A search was made for the pressure at which the maximum zone-centre phonon frequency without LO shift of Ge (diamond) equals 309.77 cm⁻¹ to within 2.00 cm⁻¹, using PBE as implemented in CP2K. Only the settings 0, 2, 4 and 8 GPa can be examined, as the runs are restricted to these values.

At 0 GPa, the initial run yields 270.44 cm⁻¹.

With the first run placed at one end of the range of settings and its result too low, the remaining candidates all lay on one side, and the following run, at 4 GPa, gave 292.33 cm⁻¹.

From the last two runs, a linear estimate puts the target at roughly 7.2 GPa. The closest setting that can be used is 8 GPa, where the value is 308.61 cm⁻¹.

This lies within the tolerance, and the search ended there.